Out of 14 crystals that contain phosphorus, we want the one with a formation energy of -0.704 eV/atom, give or take 0.040 eV/atom. Each candidate gets its own WC run in ABINIT 10.8.3.

Earlier calculations gave the volume per atom for every candidate. The table lists them.

| candidate | structure | volume per atom (Å³) |
|---|---|---|
| NbP | WC type | 15.692 |
| GaAlP2 | P3m1 | 20.317 |
| NbP | P6_3/mmc | 19.001 |
| AlSbP2 | P3m1 | 25.239 |
| AlGa2As2P | P3m1 | 21.911 |
| TaP | WC type | 15.578 |
| TaP | I4_1md | 15.554 |
| AlInP2 | P3m1 | 22.835 |
| NbP | rock salt | 15.938 |
| NbP | zinc blende | 21.222 |
| GaBP2 | P3m1 | 15.618 |
| TaP | rock salt | 15.858 |
| NbP | I4_1md | 15.663 |
| TaNbP2 | Imm2 | 15.606 |

For crystals that contain phosphorus, a larger volume per atom mostly goes with a higher formation energy. That is what earlier results show. So it guides our choice.

First candidate: AlGa2As2P. Result: -0.401 eV/atom. That's above the target. We go for a smaller volume per atom: GaAlP2, with 20.317 Å³. Result: -0.498 eV/atom. A linear estimate from the last two results says: volume per atom near 16.932 Å³. The nearest candidate left is NbP (rock salt), with 15.938 Å³. Result: -0.690 eV/atom. Good. This is the crystal we wanted.